The aim here is to find the pressure at which GaAs (NiAs type) has a density of 6.70 g/cm³, within 0.04 g/cm³. The density was calculated with SevenNet-l3i5 in SevenNet. Only the settings 0, 4, 8 and 12 GPa are accessible in these calculations.

At 0 GPa, the first calculation yields 6.04 g/cm³. At this point the value is too low. It is known that pressure raises the density. Following this, we chose 8 GPa, which gives 6.67 g/cm³. That result lies within the tolerance, so the search stops after two runs.